Which biaxial strain in the (001) plane brings the strain normal to the plane of Si2GeSnO8 (Pm) to 1.0 %, give or take 0.2 %? Runs with MACE-MPA-0 in MACE 0.3.16 settle it. The available runs cover -2, -1, +1 and +2 % and nothing in between.

The search opens at -2 %, where the result is 2.0 %.

So far the result is too high, and a crystal that is stretched in a plane usually gets thinner across it. That points the search toward -1 %, where the value becomes 1.0 %.

This lies close enough to the target to end the search.